Finding the biaxial strain in the (100) plane that gives Hf2CN (P4/mmm) the wanted Fermi velocity

This entry searches for the biaxial strain in the (100) plane at which the Fermi velocity of Hf2CN (P4/mmm) is 8.6 ×10⁵ m/s, allowing 0.1 ×10⁵ m/s. PBE calculations in Quantum ESPRESSO 7.5 supply the values. The setup allows runs at 0, +1, +2 and +3 %, with no settings in between or beyond these.

I start at 0 %, which gives 9.0 ×10⁵ m/s. The value from the first run, taken at an end of the range, was too high. The settings left to try all lie on the same side of it. Of these, +1 % is next, with a result of 8.9 ×10⁵ m/s.

Closer, but not there yet. I continue to +3 % and get 8.6 ×10⁵ m/s. With this result inside the tolerance, the search is complete after three runs.

For reference, here are all of these runs in the order they were carried out.

```json
[
  {"strain (%)": 0, "mean Fermi velocity (×10⁵ m/s)": 9.0},
  {"strain (%)": 1, "mean Fermi velocity (×10⁵ m/s)": 8.9},
  {"strain (%)": 3, "mean Fermi velocity (×10⁵ m/s)": 8.6}
]
```